There are 10 crystals that contain aluminium to choose from. The target is a maximum zone-centre phonon frequency without LO shift of 685.32 cm⁻¹, with a tolerance of 10.00 cm⁻¹. The candidates are calculated one after another with SevenNet-l3i5 in SevenNet 0.13.0.

Each candidate has a known mean atomic mass. These values are given below.

| candidate | structure | mean atomic mass (u) |
|---|---|---|
| AlSn2BiO6 | Fm-3m | 56.94 |
| Sc4AlGaN6 | C2/m | 30.05 |
| ZnAlRe2 | P4/mmm | 116.20 |
| Al6CoCu4Ir | P2/m | 55.60 |
| Zn2AlInO5 | P6_3/mmc | 39.17 |
| Al4CuIr | P4/mmm | 60.62 |
| YScAlN3 | P2_1 | 33.81 |
| LuAl2InO6 | P4/mmm | 43.97 |
| Al2GaInS6 | R3 | 43.09 |
| Zr2HfAlN4 | I-4m2 | 55.49 |

Among crystals that contain aluminium, a higher mean atomic mass mostly goes with a lower maximum zone-centre phonon frequency without LO shift. This is known from earlier results. It helps us choose the next candidate. I started with Al2GaInS6. The calculation gives 358.84 cm⁻¹. The result falls short of the target. The next crystal needs a lower mean atomic mass. Sc4AlGaN6 fits this with 30.05 u. Its result is 714.28 cm⁻¹. From the last two results, a straight line points to a mean atomic mass near 31.11 u. Among those left, YScAlN3 has the closest value, 33.81 u. The calculation gives 691.10 cm⁻¹. The result lies within the tolerance. This crystal is the answer, found after three runs.